Crystals of space group C2/m: picking a crystal by its minimum direct gap

The search covers 14 crystals of space group C2/m. The goal is a minimum direct gap of 2.86 eV within 0.10 eV, calculated for each candidate in turn with LDA in FLEUR. The structures come from an earlier relaxation with PBEsol, not with the method used here. You start from the known mean atomic masses of the candidates, listed below.

| candidate | mean atomic mass (u) |
|---|---|
| Mg3ZnO4 | 25.29 |
| Ti2Ag5F13 | 44.10 |
| AlGaAg2O4 | 47.06 |
| ZrHf2GeO8 | 54.07 |
| Li2CdSiO4 | 27.30 |
| Mg3ZnS4 | 33.32 |
| Sc4GaN5 | 31.96 |
| AlIn4N5 | 55.63 |
| Mg5CdO6 | 27.49 |
| KHgTe | 122.43 |
| Y6ScGaN8 | 47.51 |
| AlInCu2O4 | 41.61 |
| Ba2LaTaO6 | 69.05 |
| Mg3ZnSe4 | 56.77 |

For crystals of space group C2/m, previous calculations show that mean atomic mass and minimum direct gap mostly move in opposite directions. A higher mean atomic mass thus points to a smaller minimum direct gap, and we choose accordingly.

You start with Y6ScGaN8, which gives 0.53 eV.

The result lies below the target. You move to a lower mean atomic mass and pick Mg3ZnO4 (25.29 u), which yields 3.68 eV.

A straight line through the last two results puts the target at a mean atomic mass of about 31.07 u. Of the candidates left, Sc4GaN5 comes nearest with 31.96 u, and it gives 1.19 eV.

A linear estimate from the last two results points to a mean atomic mass near 27.49 u. The closest remaining candidate is Mg5CdO6 (27.49 u), which yields 2.87 eV.

Mg5CdO6 yields 2.87 eV and meets the target. This takes four runs in total.